# Target band gap for SiGe5N8 (Pm): a search over biaxial strain in the (001) plane

The aim of this search is to find the biaxial strain in the (001) plane at which the band gap of SiGe5N8 (Pm) reaches 2.872 eV, within 0.030 eV. Each setting is checked by a calculation with r2SCAN in VASP. Runs are possible only at the following settings: -0.8, 0, +0.8 and +1.6 %.

The search begins at -0.8 %, where the calculation gives 3.091 eV. With the starting setting at the edge of what is available and its result above the target, the search can only proceed in one direction. It moves to +0.8 %, where the calculation returns 2.922 eV.

Drawing a straight line through the two most recent results puts the target near +1.27 %, so the next run uses the closest available setting, +1.6 %, and obtains 2.788 eV. Between +0.8 % and +1.6 %, two neighbouring settings, the result crosses the target of 2.872 eV, although neither run lands within the tolerance. The workflow reports +0.8 % as the closest, with 2.922 eV, and notes that interpolating linearly between the two results gives about +1.10 %.